We search for the biaxial strain in the (0001) plane that brings the effective electron mass of Al2Ga6AsP7 (P3m1) to 0.171 mₑ. The tolerance is 0.002 mₑ. All runs use WC in GPAW. These calculations start from structures already relaxed with r2SCAN. The settings available for runs are 0, +0.75, +1.5 and +2.25 %, and no others.

The search begins with a run at 0 %, which gives 0.285 mₑ. The first run at an extreme setting gave a value that was too high. This leaves settings on one side only. We therefore try +1.5 %. The result is 0.176 mₑ. The last step went the right way but not far enough. The next run goes further, to +2.25 %. It gives 0.172 mₑ. This is within the tolerance of the target, 0.171 mₑ. The search ends here, after three runs.